Matching a target minimum direct gap within a set of crystals that contain beryllium

The goal is a minimum direct gap of 0.97 eV, within 0.10 eV, among 8 crystals that contain beryllium. The candidates are calculated one by one with PBE in FLEUR. Before these calculations, all structures were relaxed with PBEsol. Each candidate's mean atomic mass is known in advance, as shown in the following table.

```
candidate,mean atomic mass (u)
BeCdF4 (Cmmm),32.9
BeCd3Se2S2 (P3m1),71.0
BeTe (zinc blende),68.3
BeHgS2 (R3m),68.4
MgBe2As2 (P-3m1),38.4
ZnBeS2 (P3m1),34.6
BeO (zinc blende),12.5
Be4Te3Se (P-4m2),62.2
```

For crystals that contain beryllium, earlier results suggest that the mean atomic mass and the minimum direct gap mostly move in opposite directions, so those with a higher mean atomic mass tend to have a smaller minimum direct gap. This guides the choice. The search begins with Be4Te3Se, at 1.86 eV. The target lies below this value. The next crystal should have a higher mean atomic mass, and BeCd3Se2S2, at 71.0 u, is chosen. Its result is 0.97 eV. This crystal therefore fulfils the search, which ends after two runs.